Finding the strain along [110] under uniaxial stress that gives Ba2ZrTiO6 (P4/mmm) its target mean nearest-neighbour distance

Task for Ba2ZrTiO6 (P4/mmm): tune the strain along [110] under uniaxial stress until the mean nearest-neighbour distance hits 2.2011 Å, within 0.0005 Å. All runs use SevenNet-l3i5 in SevenNet. We can run the calculations only at -1.6, -0.8, 0, +0.8 and +1.6 %.

First run at 0 %: 2.2024 Å.

We know that stretching a crystal usually moves its atoms apart. With the value too high, the next setting is -1.6 %, and it returns 2.1980 Å.

The linear estimate from the last two runs points to -0.47 %. We run at -0.8 %, the closest setting we have, and get 2.2001 Å.

Between the neighbouring settings -0.8 % and 0 %, the result passes 2.2011 Å, but neither run lands within the tolerance. The closest setting is -0.8 % with 2.2001 Å. A linear estimate places the target at roughly -0.45 %.